Using PBE in ABINIT, the biaxial strain in the (001) plane is varied until the density of GaSb (zinc blende) lies within 0.010 g/cm³ of 5.448 g/cm³. Only the settings -3.6, -2.4, -1.2 and 0 % were available for the runs.

Starting at 0 %, the calculation gives 5.298 g/cm³.

With the value too low, the choice of the next setting follows from the fact that stretching a crystal usually lowers its density. It is -1.2 %, with a result of 5.372 g/cm³.

Linear estimation from the last two runs gives about -2.4 %. At -2.4 %, the closest setting available, the result is 5.451 g/cm³.

This is within the tolerance, and the search ends after three runs.